# Search over pressure for a chosen volume per atom of TiAlBi2O6 (P4/mmm)

The task is to find the pressure at which TiAlBi2O6 (P4/mmm) has a volume per atom of 11.73 Å³, to within 0.02 Å³. I use PBE in VASP for the runs. Runs are possible at 0, 1.5, 3 and 6 GPa, and at no settings outside this list.

I start at 0 GPa, which gives 11.79 Å³. At this point the result was too high. It is known that pressure lowers the volume per atom, so the next run used 1.5 GPa and gave 11.69 Å³. No setting meets the target. Settings 0 GPa and 1.5 GPa are neighbours, and 11.73 Å³ falls between their results, yet both miss by more than the tolerance. I report 1.5 GPa as the closest, at 11.69 Å³, and note that linear interpolation puts the target near 0.9 GPa.